Which of these 12 films with (11-20) faces has a surface energy of 0.458 J/m², within 0.050 J/m²? We calculate the surface energy one candidate at a time, using PBE in the unnamed plane-wave code. The candidates and their mean nearest-neighbour distance, as found in earlier calculations, are as follows.

```
candidate          crystal structure    film  mean nearest-neighbour distance (Å)
Al4BiSbAs2(11-20)                R3m   4.3 Å                                 2.49
SnPbTeS(11-20)                   R3m   8.8 Å                                 2.77
BaCaGa4P4(11-20)               P-3m1   7.9 Å                                 2.46
Bi(11-20)                       R-3m  11.5 Å                                 3.01
Al2Ni3Cu3(11-20)                R-3m   8.1 Å                                 2.44
ZnSiSb2(11-20)                   R3m   4.3 Å                                 2.54
MgCdTe2(11-20)                   R3m   9.3 Å                                 2.78
ZrTiInN(11-20)                 P-6m2   6.4 Å                                 2.28
Zn3CdO4(11-20)                  P3m1   5.0 Å                                 1.95
In4CdAs4S(11-20)                 R3m   6.5 Å                                 2.62
BaSrO2(11-20)                   R-3m   3.8 Å                                 2.34
Si3PbC4(11-20)                  P3m1   6.5 Å                                 1.81
```

For films with (11-20) faces, earlier results show a trend: those with a larger mean nearest-neighbour distance mostly have a lower surface energy. The search uses this.

Start: BaCaGa4P4(11-20), with a surface energy of 0.690 J/m². Too high. Next is a crystal with a larger mean nearest-neighbour distance: In4CdAs4S(11-20), at 2.62 Å. It gives 0.447 J/m². This crystal fits the target 0.458 J/m². The search ends here, after two runs.